## Searching among crystals of space group P6_3/mcm for a given minimum direct gap

Which of 12 crystals of space group P6_3/mcm has a minimum direct gap of 3.52 eV, give or take 0.20 eV? To answer this, we calculate the minimum direct gap of one candidate after another, using PBEsol in VASP. Earlier calculations already give the mean nearest-neighbour distance for each candidate, as listed in the following table.

```
candidate  mean nearest-neighbour distance (Å)
Sr5As3H                                   2.99
Rb2CO3                                    1.83
K2CO3                                     1.78
Ca5As3H                                   2.81
Sr6GaN5                                   2.34
Ba5As3H                                   3.18
Tl2CO3                                    1.82
Li2CO3                                    1.57
Na2CO3                                    1.67
Sr6GaP5                                   2.75
Cs2CO3                                    1.90
Sr6GaAs5                                  2.83
```

Since earlier results for crystals of space group P6_3/mcm show that those with a larger mean nearest-neighbour distance mostly have a smaller minimum direct gap, we let the mean nearest-neighbour distance guide our choice. The first candidate is K2CO3, and the calculation gives 4.27 eV. The result lies above the target. Following the rule of thumb, we pick a crystal whose mean nearest-neighbour distance is larger, namely Cs2CO3 (1.90 Å), and obtain 3.40 eV. This matches the target of 3.52 eV, so the search stops after two runs.